Finding the biaxial strain in the (100) plane that gives In2O3 (Pbcn) the wanted density

Goal: find the biaxial strain in the (100) plane that brings the density of In2O3 (Pbcn) to 7.516 g/cm³ within 0.005 g/cm³, using PET-MAD-S 1.6 calculations in UPET. For this check, calculations are possible at -1.5, -1, -0.5 and 0 % only, and I cannot add intermediate settings.

The first run, at -1.5 %, gives 7.586 g/cm³. Status: the value is too high. From physics, stretching a crystal usually lowers its density. I therefore ran -1 % next, which returned 7.553 g/cm³.

A straight line through the last two runs reaches the target at about -0.44 %. The nearest available setting is -0.5 %, which gives 7.518 g/cm³. That meets the target within tolerance. I ended the search after three runs.